The task is to find, among 11 crystals of space group P3m1 that contain carbon, a crystal whose elastic constant C33 is 467 GPa within 10 GPa. I run PET-OMat-S in UPET for one candidate after another. For each candidate, the formation energy is known from earlier work, and I collect the values in the following table.

```json
[
  {"candidate": "Ta2Mo4CN5", "formation energy (eV/atom)": -0.543},
  {"candidate": "HfWC", "formation energy (eV/atom)": -0.446},
  {"candidate": "V3WSi2C2", "formation energy (eV/atom)": -0.433},
  {"candidate": "Si2SnC5", "formation energy (eV/atom)": 0.807},
  {"candidate": "HfTiTa2Nb2C6", "formation energy (eV/atom)": -0.731},
  {"candidate": "Si4GeC", "formation energy (eV/atom)": 0.289},
  {"candidate": "Ti2CrSiC4", "formation energy (eV/atom)": 0.003},
  {"candidate": "Cr4MoAs4C", "formation energy (eV/atom)": 0.012},
  {"candidate": "HfMoC", "formation energy (eV/atom)": -0.461},
  {"candidate": "NbVC", "formation energy (eV/atom)": -0.448},
  {"candidate": "ZrNb2CN2", "formation energy (eV/atom)": -1.034}
]
```

Earlier results for crystals of space group P3m1 that contain carbon show that those with a higher formation energy mostly have a lower elastic constant C33. I use this to choose the next candidate.

1. Starting with NbVC, I find 359 GPa.
2. The result is below the target. I therefore choose HfTiTa2Nb2C6, with a lower formation energy of -0.731 eV/atom, and get 473 GPa.

That fits 467 GPa within the tolerance, and the search ends after two runs.